The strain along [001] under uniaxial stress is sought at which the volume per atom of Cu9Ag3Sn4 (Pm) comes to 16.83 Å³ (tolerance 0.01 Å³). Method: RPBE in SIESTA. Only the settings 0, +1.5, +3 and +4.5 % are available for runs.

At 0 %: 16.59 Å³. Stretching a crystal usually gives it more volume. With the value too low, the search moves to +1.5 %, which gives 16.67 Å³. Drawing a straight line through the last two results gives roughly +4.5 %. The closest setting, +4.5 %, yields 16.83 Å³. This is within the tolerance of the target, so the search ends.